Identifying a crystal with a specified maximum zone-centre phonon frequency without LO shift among crystals of four elements

The maximum zone-centre phonon frequency without LO shift of 12 crystals of four elements is calculated one candidate after another with SevenNet-0 in SevenNet 0.13.0, until one is within 20 cm⁻¹ of 437 cm⁻¹.

The mean atomic mass of each candidate is already known and is listed below.

\begin{tabular}{lrr}
\hline
candidate & structure & mean atomic mass (u) \\
\hline
TaAlSn2O6 & Fm-3m & 54.1 \\
LaMgAlO4 & I4mm & 36.3 \\
Ag4Te6CO & P-62m & 102.1 \\
Sr3HfSn2O9 & P4/mmm & 54.9 \\
ZrHf2CN2 & I4mm & 81.4 \\
SrSn2PbO6 & I-42m & 62.8 \\
AlAuTeSe & R3m & 107.6 \\
Be7HgTe2S6 & P3m1 & 44.5 \\
NaNb2AgO6 & R3 & 41.3 \\
MgSnTeSe & Ima2 & 87.4 \\
CsNaTa2O6 & Amm2 & 61.4 \\
Zr2SnPbO6 & P4/mmm & 60.4 \\
\hline
\end{tabular}

The choice was guided by earlier results for crystals of four elements, in which a higher mean atomic mass mostly comes with a lower maximum zone-centre phonon frequency without LO shift.

For the first candidate, SrSn2PbO6, the result is 714 cm⁻¹. Since the value is too high, the next candidate should have a higher mean atomic mass. Ag4Te6CO (102.1 u) is chosen and gives 560 cm⁻¹. Because the result is too high, AlAuTeSe is calculated next, as its mean atomic mass of 107.6 u is higher. It gives 359 cm⁻¹. Based on the results and the rule used to guide the search, the crystal sought should have a mean atomic mass between 102.1 u and 107.6 u. None of the remaining candidates falls within these limits, so the search was stopped. The nearest value came from AlAuTeSe (359 cm⁻¹).